## Target longitudinal speed of sound among crystals that contain calcium

Which of 15 crystals that contain calcium has a longitudinal speed of sound of 4.802 km/s, within 0.100 km/s? Candidates are calculated one at a time with PET-OMat-S in UPET.

The mean atomic mass of each candidate is already known and is listed below.

<table>
<tr><th>candidate</th><th>mean atomic mass (u)</th></tr>
<tr><td>CaLi9Co2 (P6/mmm)</td><td>18.37</td></tr>
<tr><td>CaLaSn5Pb (Pmm2)</td><td>122.47</td></tr>
<tr><td>CaY2Te3Se (Pm)</td><td>97.09</td></tr>
<tr><td>CaLi4MgSi2 (R3m)</td><td>18.54</td></tr>
<tr><td>Ba2CaTeO6 (Fm-3m)</td><td>53.83</td></tr>
<tr><td>Ca3LaIn4 (I-4m2)</td><td>89.80</td></tr>
<tr><td>Ca2Hg2SbAs (P4mm)</td><td>113.00</td></tr>
<tr><td>Ca3Ag3AsP2 (P-6)</td><td>64.52</td></tr>
<tr><td>SrCaRu2O6 (Fm-3m)</td><td>42.58</td></tr>
<tr><td>Ca2ZrPtO6 (C2/m)</td><td>46.25</td></tr>
<tr><td>CaGa2 (cubic Laves)</td><td>59.84</td></tr>
<tr><td>CaCoNiGe2 (I-4m2)</td><td>60.59</td></tr>
<tr><td>CaGa2H2 (P-3m1)</td><td>36.31</td></tr>
<tr><td>SrCaLiPt (Cm)</td><td>82.43</td></tr>
<tr><td>Sr2CaAsBr3 (P4/mmm)</td><td>75.71</td></tr>
</table>

Earlier results are available for crystals that contain calcium. They show that the longitudinal speed of sound mostly falls as the mean atomic mass rises, so a higher mean atomic mass points to a lower longitudinal speed of sound. This guides the selection.

1. The first calculation, for Ca2ZrPtO6, gives 5.970 km/s.
2. This result is too high, so the next candidate should have a higher mean atomic mass. It is Sr2CaAsBr3, with a mean atomic mass of 75.71 u, and gives 4.002 km/s.
3. From a straight line through the last two results, the target lies at a mean atomic mass of about 63.73 u. The next candidate is Ca3Ag3AsP2, with 64.52 u. Its result is 4.711 km/s.

This crystal meets the target within the tolerance. The search is complete.